We ask at which strain along [001] under uniaxial stress the mean nearest-neighbour distance of Si6SnC (P-42m) reaches 2.1907 Å, within 0.0006 Å, and answer with RPBE calculations in VASP. Runs are available at 0, +0.75, +1.5 and +2.25 % and at no other setting.

The search begins at 0 %, which gives 2.1894 Å. With the value too low, the study turns to the side that the physics favours, because stretching a crystal usually moves its atoms apart. It runs +1.5 % and obtains 2.1953 Å. With the target between the values at 0 % and +1.5 %, we try +0.75 %, between the two, and get 2.1923 Å. Settings 0 % and +0.75 % are neighbours, and their results enclose the target of 2.1907 Å. Neither result lies within the tolerance, so the search stops without a match. The nearest result belongs to 0 % (2.1894 Å), and a straight line between the two reaches 2.1907 Å at roughly +0.34 %.

We collect all runs in the following table, in the order in which they are made.

| strain (%) | mean nearest-neighbour distance (Å) |
|---|---|
| 0 | 2.1894 |
| 1.5 | 2.1953 |
| 0.75 | 2.1923 |